The question here is what pressure brings the volume per atom of ZrTiO4 (R-3m) to 10.52 Å³, within 0.02 Å³. Runs with rigid-ion Morse in LAMMPS are used to find it. Calculations exist at 0, 3, 6 and 9 GPa. Settings in between were not run.

At 3 GPa, the first calculation gives 10.40 Å³. The current value is too low, and pressure lowers the volume per atom. The search therefore moves to 0 GPa, which gives 10.52 Å³. Since this falls within the tolerance, the search is complete.